**A search among films with (110) faces for a chosen work function**

Which of 12 films with (110) faces has a work function of 4.04 eV, within 0.03 eV? The work function is calculated for one candidate at a time, with PBE in the unnamed code.

From earlier calculations, we already have the mean nearest-neighbour distance for each candidate:

```
candidate           crystal structure                     film  mean nearest-neighbour distance (Å)
AlCo(110)                   CsCl type                   10.0 Å                                2.439
FeCo(110)                           –  12 Å, Fe at the surface                                2.429
TiVSi2Ge2(110)                   F222                    6.3 Å                                2.453
PbBi(110)                      P4/mmm                   12.5 Å                                3.426
MnAlNiSi(110)                   F-43m                    8.0 Å                                2.408
AlRu(110)                   CsCl type                   10.6 Å                                2.588
ScAg2(110)                     I4/mmm                   10.1 Å                                2.895
FeNi(110)                      P4/mmm                    8.7 Å                                2.481
Fe3CoB2(110)                     Fmm2                    7.2 Å                                2.046
Ni2Cu2Ag2SnSb(110)                  –   9 Å, Sb at the surface                                2.607
TiAl(110)                      P4/mmm                   16.0 Å                                2.804
LiNi2Sn(110)                  Heusler                   10.6 Å                                2.524
```

We can use a trend here. Earlier results for films with (110) faces show that the work function is mostly smaller where the mean nearest-neighbour distance is larger. This points to the next candidate.

We start with FeNi(110). The result is 4.57 eV. The value is above the target. Next is ScAg2(110), with a larger mean nearest-neighbour distance of 2.895 Å. It gives 4.01 eV. That is close enough to 4.04 eV. The search ends after two runs.